**Finding a crystal with a chosen minimum direct gap among crystals that contain nitrogen**

In this example we had 14 crystals that contain nitrogen and wanted to find one with a minimum direct gap of 4.7 eV, within 0.3 eV. We calculated the minimum direct gap with GLLB-SC in GPAW, one candidate at a time. Before these calculations, the crystal structures had been relaxed with PBE. We already had the mean atomic mass of all candidates, as shown in the table below.

```
candidate,mean atomic mass (u)
AlN (rock salt),20
Zn2GeSnN4 (Pc),47
ZrSi5N8 (I-4),25
Si2PbN4 (I-42d),46
YN (rock salt),51
AlIn2N3 (I-4m2),50
Zr3Sn3N8 (R3),53
AlB5N6 (R3),14
Sn3N4 (Fd-3m),59
TiHgN2 (P3m1),69
GeSnN2 (Ima2),55
Al3GaIn2P2N4 (P1),42
Si5GeN8 (I-4),23
Al2GaInN4 (Pm),37
```

Our choice was guided by earlier results for crystals that contain nitrogen. In those, a higher mean atomic mass had mostly come with a smaller minimum direct gap.

Our first calculation was for Si5GeN8, which gave 5.7 eV.

This was too high, so next we chose a crystal with a higher mean atomic mass: Al2GaInN4, whose mean atomic mass is 37 u. It gave 2.8 eV.

We drew a straight line through the last two results. It reached the target at a mean atomic mass of about 28 u, so we took ZrSi5N8, the closest remaining candidate at 25 u. It gave 5.3 eV.

The results and the rule behind the search told us that the wanted crystal should have a mean atomic mass between 25 u and 37 u. Since no candidate we had not yet tried lay in that range, we stopped there. Of the crystals we computed, ZrSi5N8 came closest, with a value of 5.3 eV.